**A target formation energy among crystals that contain scandium**

Calculations with PET-OMat-S, run in UPET 0.3.1, are used here to find which of 12 crystals that contain scandium has a formation energy of -0.763 eV/atom, within a tolerance of 0.040 eV/atom, testing one candidate at a time.

For each of the candidates, the volume per atom is known from previous calculations:

| candidate | structure | volume per atom (Å³) |
|---|---|---|
| ScTaP2Cl2 | R-3m | 18.9 |
| ScInN2 | R3m | 15.4 |
| Y2Sc3InN6 | Cm | 12.9 |
| Sc2GeTe | I-42d | 32.4 |
| Sc2AlGaN4 | C2/m | 10.3 |
| ScAlSb2 | P3m1 | 33.1 |
| ScGaN2 | P-4m2 | 13.2 |
| Sc3Al3Ga2Ir | P-62m | 17.8 |
| Sc2CN | R-3m | 12.2 |
| YScAlN3 | I4mm | 12.0 |
| Sc2GaIn2N5 | C2/m | 11.8 |
| ScAl4BN6 | P3m1 | 10.5 |

The choice of candidates is guided by what earlier results show for crystals that contain scandium: a larger volume per atom usually comes with a higher formation energy.

The calculation for ScAlSb2, the first candidate, gives -0.248 eV/atom.

The result is above the target. Turning to a crystal with a smaller volume per atom, we pick Sc3Al3Ga2Ir (17.8 Å³) and get -0.780 eV/atom.

The value now falls within the accepted range around the target, so this is the crystal the search was after.